The aim here is to find the thickness of a film with (110) faces at which InAs (zinc blende) attains a mean nearest-neighbour distance of 2.6633 Å, to within 0.0009 Å. The answer comes from calculations with SevenNet-0, run in SevenNet. Within this study, a crystal can be computed at 4.3, 6.5, 8.6 and 10.8 Å only.

The first run, at 4.3 Å, gives 2.6463 Å.

Since the first run already used an extreme setting and its result came out too low, there was no choice about the direction of the next step. That step was 6.5 Å, with a result of 2.6598 Å.

That moved in the right direction, though not sufficiently. Continuing to 8.6 Å yields 2.6606 Å.

The step helped but fell short, so the setting is pushed on to 10.8 Å, giving 2.6638 Å.

The value is acceptably close to 2.6633 Å, and no further runs are required.

The following table summarises each of these runs in turn, from the first to the last.

```
thickness (Å)  mean nearest-neighbour distance (Å)
4.3                                         2.6463
6.5                                         2.6598
8.6                                         2.6606
10.8                                        2.6638
```